### Poisson's ratio of MgS (rock salt) as a function of strain along [110] under uniaxial stress

Goal of this search: a Poisson's ratio of 0.211 for MgS (rock salt), with a tolerance of 0.001. The setting varied is strain along [110] under uniaxial stress. Calculations use PBEsol in Quantum ESPRESSO. Each run must use one of the listed settings. These are -3, -1.5, 0, +1.5 and +3 %.

Run one is at 0 %. It yields 0.216.

That is too high. One run does not show which way to go. So a second run follows at +3 %. It gives 0.211. It meets the tolerance. In total the search took two runs.